Target: a density of 7.424 g/cm³ for TaMoSe2S2 (P-6m2), within 0.020 g/cm³, set by biaxial strain in the (0001) plane. Runs use PBE+D3(BJ) in VASP. Calculations are available only at -3, -2, -1 and 0 %.

The search begins at 0 %, giving 7.173 g/cm³. With the value too low and given that stretching a crystal usually lowers its density, the next run uses -2 %. It gives 7.425 g/cm³. The result is within the tolerance, so the search stops here, after two runs. Interpolated between runs, 7.424 g/cm³ corresponds to about -1.99 %.